### The volume per atom of LiBr (rock salt) as a function of share of Li replaced by K

The aim is to find the share of Li replaced by K that brings the volume per atom of LiBr (rock salt) to 25.3 Å³ within 0.7 Å³, using PBEsol calculations performed in Quantum ESPRESSO. The available runs are restricted to the settings 0, 25, 50, 75 and 100 %.

The search starts at 0 %, where the result is 19.8 Å³. Because the initial run was made at the extreme setting and its value was too low, the search could continue in one direction only. At 50 % the value is 28.8 Å³.

Drawing a straight line through the two most recent results gives about 31 % for the target. The run at 25 %, the nearest available setting, gives 24.9 Å³. The result agrees with the target of 25.3 Å³ within the tolerance, so no further run is needed.